To find the pressure at which the lattice parameter a of ZnS (zinc blende) comes to 5.3119 Å, give or take 0.0090 Å, I did a series of PBEsol runs in VASP. I have 0, 2.5, 5, 7.5 and 10 GPa to choose from when setting up runs, and nothing in between.

The first run, at 0 GPa, gives 5.3588 Å. The result so far is too high. Since pressure usually shortens the lattice parameters, I moved to 2.5 GPa, which gives 5.3065 Å. This lies within the tolerance, which ends the search after two runs.